Using PET-OMat-S in UPET 0.3.1, we searched for the shear strain between [100] and [001] at which the mean nearest-neighbour distance of VMnO4 (Pmn2_1) equalled 1.9049 Å within 0.0005 Å. Only 0, +2.25, +4.5 and +6.75 % were open to calculation, so the answer had to be chosen from among these values.

A first run was made at +4.5 %. It gave 1.9082 Å. As the first value was too high and its trend unknown, a second run was made at +6.75 %, which gave 1.9050 Å. The result was close enough to 1.9049 Å, within the tolerance, and the search stopped here.